This search looks for a crystal among 15 films that contain zinc whose band gap comes to 1.79 eV, to within 0.10 eV. Each is calculated in turn with LDA in GPAW 26.7.0. Earlier calculations supply mean nearest-neighbour distance for all candidates, listed below.

```
candidate        crystal structure                    film  mean nearest-neighbour distance (Å)
ZnTe(110)              zinc blende                  10.6 Å                                2.554
BaZn2As2(010)                 Pnma                   8.4 Å                                2.572
MgZn2S3(010)                    Cm                  11.5 Å                                2.282
ZnSe(110)              zinc blende                   9.8 Å                                2.371
Zn2AsBr(11-20)                 R3m                   6.1 Å                                2.356
ZnCd2SeS2(010)                  Cm                   4.0 Å                                2.310
Zn2Ge2As3P(110)                  –   8 Å, P at the surface                                2.343
MgZnSe2(11-20)                 R3m                   4.0 Å                                2.369
Zn2SeS(11-20)                 P3m1                   5.8 Å                                2.284
MgZnO2(001)                      –  8 Å, Zn at the surface                                2.081
CaZnBeGe2(100)              P4/nmm                   4.0 Å                                2.453
ZnCdPF(11-20)                P-6m2                   4.0 Å                                2.241
Zn3SeS2(010)                    Cc                  17.2 Å                                2.287
MnZnTe2(001)                  Pnnm                   8.3 Å                                2.683
LiZn(001)                    Fd-3m                   5.9 Å                                2.543
```

For films that contain zinc, a larger mean nearest-neighbour distance has mostly gone with a smaller band gap in earlier results. That trend steers the selection.

Run 1, MgZnSe2(11-20): 2.66 eV.

The result is above target, so LiZn(001), with a larger mean nearest-neighbour distance of 2.543 Å, is next. It gives 0.00 eV.

From a linear estimate, the target lies at a mean nearest-neighbour distance of about 2.426 Å. CaZnBeGe2(100) has 2.453 Å and yields 0.00 eV.

Result too low. Next candidate ZnSe(110), mean nearest-neighbour distance 2.371 Å, smaller than before. Result 1.77 eV.

This crystal is the one the search was looking for.